We determine the biaxial strain in the (001) plane for which the mean nearest-neighbour distance of IrMoO5 (Amm2) comes to 1.906 Å, within 0.002 Å, by a sequence of calculations with PBE in CP2K. At settings other than -0.8, 0, +0.8 and +1.6 %, no runs could be done.

The search begins at 0 %, where the result is 1.897 Å. It is known that stretching a crystal usually moves its atoms apart. With the current value too low, the search therefore moves to +1.6 %, where the result is 1.918 Å. By a linear estimate based on the last two runs, the target lies at about +0.69 %. The next run is therefore at +0.8 %, with the result 1.907 Å. With this value the tolerance is met, and the search is complete.